Runs in VASP 6.6.1 with PBEsol are used to find the strain along [010] under uniaxial stress at which the uniaxial stress of ZnHgS2 (Cm) comes to -2.0 GPa, to within 0.2 GPa. The choice is restricted to -3, -1.5, +1.5 and +3 %.

At -1.5 %, the first calculation gives -0.9 GPa. So far the result is too high. It is known that more stretching needs more tensile stress. The search therefore moves to -3 %, which gives -1.9 GPa. The result is within the tolerance. The search is complete after two runs.